Question: which of 9 films that contain nitrogen reaches an electron affinity of 4.19 eV, to within 0.10 eV? Candidates are run one after another with optB88-vdW in SIESTA 5.4.2. All geometries were relaxed with PBEsol first, and the values here were calculated on those. Earlier calculations have already provided the band gap for all candidates. They are:

| candidate | crystal structure | film | band gap (eV) |
|---|---|---|---|
| ScAl3N4(010) | Cm | 8.0 Å | 2.56 |
| GaIn3N4(010) | Cm | 5.2 Å | 0.48 |
| Si2GeN4(010) | P2_1/m | 7.4 Å | 0.92 |
| TiMoN2O2(001) | C2/m | 6.3 Å | 1.34 |
| Al2B3SbN6(11-20) | – | 9 Å, Sb at the surface | 3.09 |
| AlBN2(010) | Cm | 4.0 Å | 1.04 |
| Sc3Al2N5(110) | I4/mmm | 8.7 Å | 0.94 |
| AlGa3In2N6(10-10) | P31m | 14.8 Å | 1.33 |
| ZnSiN2(11-20) | R3m | 6.1 Å | 1.57 |

For films that contain nitrogen, earlier results point to a rule: a larger band gap usually means a smaller electron affinity. That guides the choice of candidates.

The search begins with Si2GeN4(010), at 5.02 eV. The result is above the target, so the next candidate should have a larger band gap. ZnSiN2(11-20), with 1.57 eV, comes out at 4.18 eV. So this is the crystal we were looking for.